At which biaxial strain in the (001) plane does the density of FeNi3 (C2/m) reach 8.63 g/cm³, within 0.01 g/cm³? Calculations with EAM in LAMMPS answer this. Calculations can be done at -0.5, 0, +0.5 and +1 % and at no other setting.

Starting at -0.5 %, the result is 8.75 g/cm³. It is known that stretching a crystal usually lowers its density. With the current value too high, the search continues at +0.5 %, which yields 8.67 g/cm³.

By a linear estimate from the last two runs, the target lies at about +1.00 %. The next run is at +1 %, the nearest available setting, and gives 8.63 g/cm³. This agrees with 8.63 g/cm³ to within the tolerance, and the search is complete.